Among 11 crystals of space group P-3m1, I look for one with a volume per atom of 27.96 Å³, allowing 0.80 Å³ either way. Each candidate is calculated separately with r2SCAN+D3(BJ)-ATM in the unnamed plane-wave code.

The mean atomic mass of each candidate is already known and is listed below.

| candidate | mean atomic mass (u) |
|---|---|
| Hf3SnSe8 | 107.16 |
| AlGaCu2O4 | 35.97 |
| In2SeS2 | 74.55 |
| Hf3SnS8 | 75.89 |
| La2YAl3O9 | 39.44 |
| SrCa2As2 | 63.52 |
| In2SeS | 85.17 |
| ZnH2O2 | 19.88 |
| MgZnO2 | 30.42 |
| Nb4CN3 | 53.21 |
| Hf3Mo3C2N4 | 75.28 |

I choose the next candidate using a trend from earlier results: in crystals of space group P-3m1, a higher mean atomic mass mostly comes with a larger volume per atom.

The first candidate is La2YAl3O9. Its volume per atom comes out as 10.51 Å³.

The value falls short of the target, so I move to In2SeS, whose mean atomic mass of 85.17 u is higher. The calculation gives 28.20 Å³.

This is the crystal I was looking for, so the search ends here.